At which pressure does the density of CoCu5Sn2 (Pmm2) reach 9.17 g/cm³, within 0.03 g/cm³? Calculations with PBE in the unnamed code answer this. Runs could be performed at 0, 2.5, 5 and 10 GPa and at no other settings.

Starting at 0 GPa, the value obtained is 8.98 g/cm³. The value so far was too low. Since pressure raises the density, the next run moved to 5 GPa, which gave 9.33 g/cm³. By a linear estimate from the last two runs, the target lies at about 2.7 GPa. At 2.5 GPa, the nearest setting available, the value is 9.16 g/cm³. The result falls within the tolerance, which concluded the search.